Films with (101) faces: matching a target ionisation energy

Which of 13 films with (101) faces has an ionisation energy of 5.340 eV, within 0.100 eV? Each candidate is calculated in turn. The calculations use HSE06@PBE in GPAW 26.7.0. Relaxation of the structures was done first, with PBEsol.

For each candidate, the band gap is known from previous calculations. The table collects these values.

```
candidate,crystal structure,film,band gap (eV)
PtS(101),–,"9 Å, S at the surface",1.22
NaMgAs(101),P4/nmm,11.2 Å,1.07
Zr5S2O8(101),–,"15 Å, S at the surface",3.54
GeO2(101),rutile,4.8 Å,5.28
SiO2(101),rutile,9.0 Å,5.76
Hf3S2O4(101),–,"9 Å, S at the surface",3.61
Zr5Se2O8(101),–,"15 Å, Se at the surface",2.42
KAlTe2(101),I4/mcm,5.3 Å,3.03
ZnGa2TeS3(101),–,"9 Å, Te at the surface",2.41
ZnGa2S4(101),–,"9 Å, S at the surface",3.22
In2CdSe4(101),I-42m,5.2 Å,2.16
BaSrCl4(101),P4/mmm,4.1 Å,6.27
HfO2(101),–,"9 Å, O at the surface",6.20
```

Earlier results for films with (101) faces show a trend. Those with a larger band gap mostly have a higher ionisation energy. This guides the choice. The rule applies only to films with (101) faces.

In2CdSe4(101) is calculated first. Its ionisation energy is 6.754 eV. That is too high. The next candidate has a smaller band gap. It is NaMgAs(101), with a band gap of 1.07 eV. It gives 5.214 eV. Linear estimate: the target lies at a band gap of about 1.16 eV. Among those left, PtS(101) is closest, with 1.22 eV. It gives 6.152 eV. No crystal was found. By the guiding rule, the band gap should lie between 1.07 eV and 1.22 eV. None of the remaining candidates has a band gap in that window. The nearest value was 5.214 eV, for NaMgAs(101). The target was 5.340 eV.